**A search for a set Fermi velocity across crystals of three elements**

Among 10 crystals of three elements, we look for one whose Fermi velocity equals 6.94 ×10⁵ m/s within 0.20 ×10⁵ m/s. The unnamed code calculates the Fermi velocity at the PBEsol level for one candidate at a time. A prior PBE relaxation fixes the structures used here.

The following table gives the mean atomic mass of every candidate.

```
candidate	structure	mean atomic mass (u)
FeCoNi	I4mm	58
Fe2CoNi	Cm	57
MnCo2Pd	P4mm	70
MnCo2Pt	Pmm2	92
In2PdPt	C2/m	133
Cd2PdPt	C2/m	132
FeNiPt	I4mm	103
MnFeNi	I4mm	56
MnCo2Ni	Pmm2	58
Mg2PdPt	C2/m	88
```

Earlier results show a trend within crystals of three elements. A higher mean atomic mass mostly comes with a higher Fermi velocity, which points to the next candidate.

The search begins with MnCo2Pd. Its Fermi velocity comes out at 3.04 ×10⁵ m/s.

The result falls short of the target. We move to a higher mean atomic mass and take In2PdPt (133 u), which yields 7.97 ×10⁵ m/s.

The linear estimate from the last two results points to a mean atomic mass near 120 u. We take Cd2PdPt (132 u), the nearest of those left, and get 6.35 ×10⁵ m/s.

The search ends without a match. The results so far and the search rule put the wanted crystal at a mean atomic mass between 132 u and 133 u, but no untried candidate falls in that range. The closest result belongs to Cd2PdPt, at 6.35 ×10⁵ m/s.